**AlGaIn2Sb4 (Pmm2): adjusting the biaxial strain in the (001) plane to obtain a set mean nearest-neighbour distance**

This search looked for the biaxial strain in the (001) plane that gave AlGaIn2Sb4 (Pmm2) a mean nearest-neighbour distance of 2.754 Å, within 0.001 Å. The mean nearest-neighbour distance was calculated with SevenNet-l3i5, using SevenNet. Runs were possible only at the settings -1, 0, +1 and +2 %, so the calculations were limited to these values.

The first run, at 0 %, gave 2.746 Å. At this point the value was too low. From physics, stretching a crystal usually moves its atoms apart. Following this, +2 % was run next and gave 2.763 Å. A linear estimate from the last two runs put the target at about +0.9 %. The closest setting available was +1 %, and the run there gave 2.754 Å. This was within the tolerance of the target, so the search ended.